**Crystals of space group P4/nmm: a search by minimum direct gap**

Among 8 crystals of space group P4/nmm, we want one whose minimum direct gap comes to 6.54 eV, within 0.20 eV. The calculations use r2SCAN+rVV10 in VASP, one candidate at a time. Before these calculations, the crystal structures had been relaxed with a different method, PBE. The table below lists the mean atomic mass of each candidate, which we already know.

```
candidate  mean atomic mass (u)
SrClF                      47.4
NbPO5                      29.1
SrBrF                      62.2
SrIF                       77.8
Bi2Te2O                   137.8
KMgSb                      61.7
BaCdSbF                    97.6
BaMnSbF                    83.3
```

Earlier results tell us something useful about crystals of space group P4/nmm: when the mean atomic mass is higher, the minimum direct gap is mostly smaller. This guides which candidate we pick.

We start with BaCdSbF. Its minimum direct gap comes out as 0.58 eV. We are below the target, which points to a lower mean atomic mass. The next candidate is SrClF, with a mean atomic mass of 47.4 u, and it gives 6.47 eV. That is the crystal we wanted. The search ends here.